# Finding the biaxial strain in the (100) plane that gives HgPt10Si2Pb (Pmmm) a chosen density

This section searches for the biaxial strain in the (100) plane that brings the density of HgPt10Si2Pb (Pmmm) to 17.33 g/cm³, to within 0.01 g/cm³, using PET-OMat-S calculations in UPET. Runs are possible at -1.5, -1, -0.5 and 0 %, and not at any setting in between.

The result of the first run, at 0 %, is 17.21 g/cm³. It is known that stretching a crystal usually lowers its density. As the value obtained so far is too low, the search moves to -1 %, and the result there is 17.33 g/cm³. The target, 17.33 g/cm³, is reached within the tolerance, so the search ends.